The task is to identify which of 12 crystals of space group Pm reaches a minimum direct gap of 1.37 eV within 0.04 eV. Calculations with rVV10 in the unnamed code treat one candidate at a time. Earlier calculations provide the mean nearest-neighbour distance for all candidates. These values are collected below.

<table>
<tr><th>candidate</th><th>mean nearest-neighbour distance (Å)</th></tr>
<tr><td>CdHg3O4</td><td>2.09</td></tr>
<tr><td>GeSnSeS</td><td>2.62</td></tr>
<tr><td>CdSn5O6</td><td>2.16</td></tr>
<tr><td>Ge2Sn2Se3S</td><td>2.64</td></tr>
<tr><td>WMo3O12</td><td>1.78</td></tr>
<tr><td>Ge4TeSeSO</td><td>2.37</td></tr>
<tr><td>Cr3WO12</td><td>1.69</td></tr>
<tr><td>Ge6Sn2Te3Se5</td><td>2.71</td></tr>
<tr><td>W4Te7Se</td><td>2.72</td></tr>
<tr><td>Mo4Te3Se4S</td><td>2.58</td></tr>
<tr><td>Sn4Te2SeS</td><td>2.81</td></tr>
<tr><td>GeSnTeSe</td><td>2.78</td></tr>
</table>

Among crystals of space group Pm, a larger mean nearest-neighbour distance mostly goes with a smaller value of minimum direct gap, according to earlier results. The search makes use of this.

1. The first candidate is W4Te7Se, with a minimum direct gap of 0.78 eV.
2. Because the result is too low, Ge4TeSeSO is calculated next. Its mean nearest-neighbour distance of 2.37 Å is smaller, and it yields 0.49 eV.
3. Against the rule of thumb, the result for Ge4TeSeSO lies further from the target. The mean nearest-neighbour distance alone does not determine the outcome, so the search proceeds. Because the result is too low, Cr3WO12 is calculated next. Its mean nearest-neighbour distance of 1.69 Å is smaller, and it yields 1.34 eV.

This crystal matches the target 1.37 eV, so the search stops here after three runs.